Which of 10 films that contain tellurium has an ionisation energy of 5.385 eV, within 0.030 eV? I worked through them one at a time with PBEsol calculations in Quantum ESPRESSO. For each candidate, the band gap is known from earlier calculations and is shown below.

| candidate | crystal structure | film | band gap (eV) |
|---|---|---|---|
| Hg2TeSe(11-20) | R3m | 11.2 Å | 0.277 |
| ScZn2Te3H(11-20) | P-6m2 | 9.7 Å | 0.486 |
| Hg4TeSeS2(010) | Cm | 4.3 Å | 1.205 |
| MgZnTe2(11-20) | P3m1 | 8.8 Å | 2.248 |
| Te3Se2O10(001) | – | 9 Å, Se at the surface | 2.319 |
| Ge5Te2Se2S(11-20) | R3m | 6.0 Å | 0.526 |
| LaTeF(100) | P4/nmm | 8.5 Å | 1.435 |
| HgCdTe2(100) | Pmn2_1 | 6.9 Å | 1.422 |
| TeSe2(10-11) | – | 10 Å, Se at the surface | 0.212 |
| GePb4Te4Se(11-20) | R3m | 8.8 Å | 0.753 |

In earlier results for films that contain tellurium, the ones with a larger band gap mostly had a higher ionisation energy, which is what I used here. I started with GePb4Te4Se(11-20), which gives 4.745 eV. To bring the value up, MgZnTe2(11-20) is chosen for its larger band gap (2.248 eV). Result: 5.608 eV. This is too high, so a crystal with a smaller band gap is next: LaTeF(100), with 1.435 eV. It gives 4.963 eV. I'm wrapping this up after three runs without finding a suitable crystal. The results and the search rule both put the band gap I need between 1.435 eV and 2.248 eV, with 5.385 eV as the goal. Of the remaining candidates, none lies in that interval. The best I have is MgZnTe2(11-20), which came out at 5.608 eV.